## Looking among crystals of four elements for one with a given effective electron mass

Out of 11 crystals of four elements, which one has an effective electron mass of 0.516 mₑ within 0.020 mₑ? Candidates are calculated one at a time with PBEsol in VASP 6.6.1 to answer this. Here are the values of band gap for the candidates, all from earlier calculations:

| candidate | structure | band gap (eV) |
|---|---|---|
| Ca2HfSnO6 | P4mm | 3.275 |
| Cs6ZnCdCl10 | I-42m | 3.835 |
| Mg3Zn2CdS6 | C2 | 2.345 |
| ZnIn2SnO6 | R3 | 1.130 |
| Cs3Cd2PbF9 | P-3m1 | 3.077 |
| Al2In4As3P3 | Pmm2 | 0.632 |
| SrAgPO4 | Cmcm | 1.885 |
| ZrTiGe2O6 | I4mm | 1.479 |
| Mg2Cd4Se3S3 | P3m1 | 1.077 |
| Li2TaSbO6 | R3 | 3.116 |
| YSc2In2N5 | P-1 | 1.399 |

The choice of candidates is guided by earlier results for crystals of four elements, in which a larger band gap has mostly gone together with a larger effective electron mass.

Mg2Cd4Se3S3 was calculated first and gives an effective electron mass of 0.134 mₑ.

The value falls short, so the next choice is Li2TaSbO6, whose band gap of 3.116 eV is larger. Its result is 0.704 mₑ.

A straight line through the last two results puts the target at a band gap of about 2.443 eV. Of the remaining candidates, Mg3Zn2CdS6 comes closest at 2.345 eV, and it gives 0.207 mₑ.

Drawing a straight line through the two most recent results suggests a band gap near 2.824 eV, so the next candidate is Cs3Cd2PbF9, with 3.077 eV, which yields 0.520 mₑ.

This crystal fits the requirement, so no further candidates need to be checked.